A search of crystals that contain strontium for a specified band gap

From 9 crystals that contain strontium, a crystal is to be identified whose band gap is 2.281 eV, within 0.080 eV. The band gap is obtained one candidate at a time from PBE+D3(BJ) calculations in GPAW. The volume per atom of each candidate is known from earlier calculations and is listed below.

| candidate | volume per atom (Å³) |
|---|---|
| SrCa2SnF8 (P4mm) | 15.447 |
| BaSrO2 (P4/mmm) | 19.463 |
| Na4SrS2F2 (P4/mmm) | 25.217 |
| SrSbSe3 (R-3) | 31.460 |
| SrPbAsBr (Pmm2) | 42.216 |
| SrZrI2O2 (P4mm) | 23.105 |
| Sr2N (R-3m) | 28.649 |
| Na4SrTe2F2 (P4/mmm) | 29.473 |
| Na4SrSe2F2 (P4/mmm) | 26.742 |

Among crystals that contain strontium, the band gap has in earlier results mostly fallen as the volume per atom rises, and the search is guided accordingly.

The first crystal calculated is SrSbSe3, with a result of 1.246 eV.

To raise the result, the search moves to a smaller volume per atom: Na4SrS2F2, with 25.217 Å³, gives 1.779 eV.

A straight line through the last two results puts the target at a volume per atom of about 19.337 Å³. Of the crystals left, BaSrO2 comes nearest, with 19.463 Å³. It gives 2.227 eV.

This lies within the tolerance, and the crystal is accordingly the one sought.